### Maximum atomic spin moment among crystals that contain platinum

The task is to find, among 14 crystals that contain platinum, one with a maximum atomic spin moment of 3.082 μB, within 0.050 μB. Candidates are calculated one by one with PBEsol in GPAW. The crystal structures were relaxed beforehand with PBE. We start from earlier calculations of the density of states near the Fermi level. The table gives it for every candidate.

```json
[
  {"candidate": "Fe5Pt2Ru (Cmmm)", "DOS within 0.2 eV of the Fermi level (states/eV per atom)": 1.394},
  {"candidate": "MnFeNiPt (Pmmm)", "DOS within 0.2 eV of the Fermi level (states/eV per atom)": 1.127},
  {"candidate": "Fe2Pt (CdI2 type)", "DOS within 0.2 eV of the Fermi level (states/eV per atom)": 1.072},
  {"candidate": "MnPtAs (half-Heusler)", "DOS within 0.2 eV of the Fermi level (states/eV per atom)": 0.284},
  {"candidate": "FePt9 (P-6m2)", "DOS within 0.2 eV of the Fermi level (states/eV per atom)": 1.510},
  {"candidate": "Fe2Ni5Pt (Pmmm)", "DOS within 0.2 eV of the Fermi level (states/eV per atom)": 0.791},
  {"candidate": "MnFe6Pt (Cmmm)", "DOS within 0.2 eV of the Fermi level (states/eV per atom)": 1.048},
  {"candidate": "MnCoNiPt (P4mm)", "DOS within 0.2 eV of the Fermi level (states/eV per atom)": 1.455},
  {"candidate": "FeNiPdPt (Pmmm)", "DOS within 0.2 eV of the Fermi level (states/eV per atom)": 0.846},
  {"candidate": "MnFePt2 (Pmmm)", "DOS within 0.2 eV of the Fermi level (states/eV per atom)": 0.897},
  {"candidate": "NiPt2Rh (P3m1)", "DOS within 0.2 eV of the Fermi level (states/eV per atom)": 1.772},
  {"candidate": "MnInPt (P6_3/mmc)", "DOS within 0.2 eV of the Fermi level (states/eV per atom)": 0.568},
  {"candidate": "Fe2Ni3Pt3 (P-4m2)", "DOS within 0.2 eV of the Fermi level (states/eV per atom)": 0.847},
  {"candidate": "Fe5Pd3Pt2 (R-3m)", "DOS within 0.2 eV of the Fermi level (states/eV per atom)": 1.295}
]
```

Earlier results for crystals that contain platinum show that a higher density of states near the Fermi level mostly goes with a smaller maximum atomic spin moment. This guides the choice among these candidates.

The search begins with NiPt2Rh. The result is 0.883 μB. The result is below the target, so we pick a crystal with a lower density of states near the Fermi level. This is MnInPt, with 0.568 states/eV per atom. It yields 3.679 μB. A straight line through the last two results puts the target at a density of states near the Fermi level of about 0.825 states/eV per atom. Of the remaining candidates, FeNiPdPt comes nearest, at 0.846 states/eV per atom. It gives 3.137 μB. A straight line through the two latest results hits the target at a density of states near the Fermi level of roughly 0.874 states/eV per atom. The best match left is MnFePt2 with 0.897 states/eV per atom. Its value is 3.511 μB. MnFePt2 does not follow the rule of thumb. Its result lies further from the target. The density of states near the Fermi level is clearly not the only factor, and the search goes on. Since the result is too high, the next choice is MnFeNiPt, with a higher density of states near the Fermi level of 1.127 states/eV per atom. The calculation gives 3.180 μB. A linear estimate from the last two results points to a density of states near the Fermi level of about 1.195 states/eV per atom. The closest candidate left is Fe5Pd3Pt2, with 1.295 states/eV per atom. Its result is 3.057 μB. Its result lies within the tolerance of the target value, 3.082 μB. This crystal is the one sought.